Which of 12 crystals that contain sodium has a minimum direct gap of 2.6 eV, within 0.2 eV? The minimum direct gap is calculated for one candidate at a time with r2SCAN+rVV10 in the unnamed code.

From earlier calculations, the candidates have the following formation energies:

| candidate | formation energy (eV/atom) |
|---|---|
| Na2GaCoO4 (C2/m) | −1.8602 |
| NaMgF3 (Pnma) | −3.5474 |
| NaTaNbCuO6 (R3) | −2.5070 |
| CsNaSe (P4/nmm) | −0.9858 |
| NaAgSe (P4/nmm) | −0.7312 |
| NaLiTaNbO6 (R3) | −2.8604 |
| NaCuSe (P4/nmm) | −0.7097 |
| NaY2CuS4 (Cmcm) | −1.9490 |
| K2Na2I2O (I4/mmm) | −1.5437 |
| NaPN2 (I-42d) | −0.8558 |
| KNaTaNbO6 (R3) | −2.8629 |
| Na2Nb4O11 (C2/m) | −2.7915 |

Earlier results for crystals that contain sodium show that those with a higher formation energy mostly have a smaller minimum direct gap. This guides the choice.

The first candidate is NaCuSe, with a minimum direct gap of 0.6 eV. To raise the value, the next choice has a lower formation energy: K2Na2I2O, with −1.5437 eV/atom, giving 1.9 eV. A straight line through the last two results puts the target at a formation energy of about −1.9928 eV/atom. Of the remaining candidates, NaY2CuS4 comes nearest (−1.9490 eV/atom) and gives 1.2 eV. Contrary to what its formation energy suggests, the value for NaY2CuS4 moved away from the target. Factors other than the formation energy matter, and the search goes on. Since the value falls short of the target, we pick NaTaNbCuO6, with a lower formation energy of −2.5070 eV/atom. Its result is 1.0 eV. The rule of thumb fails for NaTaNbCuO6, whose result is further from the target. Since the formation energy does not tell the whole story, the search continues. To raise the value, the next choice has a lower formation energy: KNaTaNbO6, with −2.8629 eV/atom, giving 2.7 eV. The result meets the target, so this crystal ends the search.